### Minimum optical phonon frequency of ZnCdO2 (P3m1) as a function of biaxial strain in the (0001) plane

We search for the biaxial strain in the (0001) plane that brings the minimum optical phonon frequency of ZnCdO2 (P3m1) to 58.52 cm⁻¹ within 0.60 cm⁻¹, using PBEsol in Quantum ESPRESSO. The available runs cover -2.4, -1.2, 0, +1.2 and +2.4 % and no settings in between.

Starting at 0 %, the result is 62.03 cm⁻¹.

That lies above the target. One run cannot show which way to move, so the next run goes to +1.2 % and gives 65.09 cm⁻¹.

A linear estimate from the last two results points to roughly -1.4 %, so the next run goes to -1.2 %, the closest available setting, and returns 58.79 cm⁻¹.

The result lies within the tolerance, which ends the search after three runs.

The table below lists every run described above, in the order we made them.

```
strain (%)  min. optical phonon at Γ (cm⁻¹)
0                                     62.03
1.2                                   65.09
-1.2                                  58.79
```